## Search over strain along [0001] under uniaxial stress for a chosen band gap of Sc2AlGaO6 (P-6m2)

Target: a band gap of 3.925 eV for Sc2AlGaO6 (P-6m2), within 0.009 eV. Calculations with r2SCAN in VASP search over strain along [0001] under uniaxial stress. Structures were relaxed beforehand with PBEsol. Runs can be made at -1.6, -0.8, 0, +0.8 and +1.6 % and at no other settings.

At 0 %, the result is 3.839 eV. This is below the target. To find the direction, a second run follows at -1.6 %, giving 3.922 eV. This is within tolerance of the target, 3.925 eV, and the search ends after two runs.